For ZnSiP2 (chalcopyrite), which uniaxial strain along z brings the pressure to 3.0 GPa, give or take 0.1 GPa? We find out by running PBEsol in the unnamed code. Keep in mind that the runs are limited to -3, -2.25, -1.5 and -0.75 %.

Our first calculation is at -1.5 %, and it gives 1.4 GPa.

The current value is too low. From physics, stretching a crystal lowers the pressure in it, so the search moves on to -2.25 %. The result is 2.2 GPa.

From a linear estimate, the target should lie near -3.00 %. The closest setting available is -3 %, giving 3.0 GPa.

That meets the target, so we stop after three runs.

The table below lists all the runs described above, in the order they were made.

```json
[
  {"strain (%)": -1.5, "pressure (GPa)": 1.4},
  {"strain (%)": -2.25, "pressure (GPa)": 2.2},
  {"strain (%)": -3, "pressure (GPa)": 3.0}
]
```